At what pressure does the volume per atom of ThLi2N2 (P-3) reach 12.21 Å³, within 0.04 Å³? Calculations with PBEsol in VASP 6.6.1 answer this question. Calculations can be run only at the settings 0, 3, 6 and 9 GPa.

Starting at 0 GPa, we obtain 12.80 Å³. The value so far is too high. It is known that pressure lowers the volume per atom. The next setting is therefore 3 GPa, on the side this points to. It gives 12.50 Å³.

The last two runs define a straight line. It meets the target at roughly 5.9 GPa, so the next run is at 6 GPa. The value is 12.22 Å³. The target is reached at 6 GPa, where the value is 12.22 Å³. This took three runs.